## Finding the thickness of a film with (110) faces that gives HgSe (zinc blende) a chosen electron affinity

At which thickness of a film with (110) faces does the electron affinity of HgSe (zinc blende) come to 4.156 eV, within 0.050 eV? We determine this with r2SCAN in GPAW. The available settings are 4.3, 8.7, 13 and 17.4 Å, and no others.

We start at 8.7 Å and obtain 4.681 eV.

The result exceeds the target, but one run alone does not indicate the direction. A second run at 4.3 Å gives 4.158 eV.

The result meets the target within the tolerance, and the search stops after two runs.